**Crystals of space group F-43m: looking for a given electron mean free path at 300 K**

Out of 9 crystals of space group F-43m, we want one whose electron mean free path at 300 K comes to 10 nm, with a tolerance of 1 nm. The electron mean free path at 300 K is computed with PBEsol in the unnamed code, one candidate after another.

The table below lists the Drude plasma energy of each candidate, taken from earlier calculations.

| candidate | Drude plasma energy (eV) |
|---|---|
| NbWMo2 | 7.480 |
| TiNbMo2 | 7.709 |
| ZrNi4Cu | 3.702 |
| TiAlNiCu | 3.282 |
| TaVRuW | 3.296 |
| TiNbRuMo | 5.764 |
| TaWMo2 | 7.097 |
| TiCu4Ir | 3.214 |
| ZrInNi4 | 3.015 |

We can use a trend from earlier results here. For crystals of space group F-43m, those with a higher Drude plasma energy mostly also have a longer electron mean free path at 300 K.

For TiCu4Ir, the first crystal we try, the result is 3 nm. That is too low, so we move to a crystal with a higher Drude plasma energy: TiNbRuMo, at 5.764 eV. It gives 6 nm. We are below the target. The next crystal, TaWMo2, has a higher Drude plasma energy (7.097 eV) and gives 18 nm. After three runs, the search ends without a match. Going by the results so far and the rule we used to choose candidates, the crystal we want should have a Drude plasma energy between 5.764 eV and 7.097 eV, but none of the untried candidates falls in that range. The closest result was the one for TiNbRuMo, at 6 nm.